Target band gap for Sn2SeS (Pmn2_1): a search over the biaxial strain in the (010) plane

This section describes how I searched for the biaxial strain in the (010) plane at which the band gap of Sn2SeS (Pmn2_1) equals 0.84 eV within 0.03 eV, with calculations at the rev-vdW-DF2 level in VASP 6.6.1. Only -2, -1, 0, +1 and +2 % can be used as settings.

At 0 %, the first calculation yields 0.60 eV.

This is below the target, and a single run does not show which way to go, so I made a second run at +2 %. It gives 0.83 eV. This is within the tolerance of the target, so I stopped the search here.